Using biaxial strain in the (001) plane to steer GaP (zinc blende) toward a chosen density

Target: a density of 4.17 g/cm³ for GaP (zinc blende), with a tolerance of 0.01 g/cm³. The setting to vary is the biaxial strain in the (001) plane, and the calculations use r2SCAN in VASP. We can only run the calculations at -1.6, -0.8, 0, +0.8 and +1.6 %.

At 0 %, the first result is 4.13 g/cm³.

Because stretching a crystal usually lowers its density and the current value is too low, the next setting to try is -1.6 %. This yields 4.21 g/cm³.

A linear estimate based on the last two runs gives -0.80 %. Next is -0.8 %, the closest available setting, with a result of 4.17 g/cm³.

The value lies within the tolerance of the target, so no further runs are needed.